We look for the pressure that gives Al2PN (P3m1) a lattice parameter c of 5.67 Å, to within 0.01 Å, using r2SCAN+D3(BJ) in GPAW. The setup allows runs at 0, 2.5, 5 and 7.5 GPa and at no other settings.

We begin with 0 GPa, which yields 5.75 Å.
The current value is too high. Because pressure usually shortens the lattice parameters, the search continues with 5 GPa and gets 5.69 Å.
We fit a straight line to the last two runs, which hits the target near 6.7 GPa. The run at 7.5 GPa, closest to that, gives 5.67 Å.
That lies close enough to 5.67 Å, and the search ends after three runs.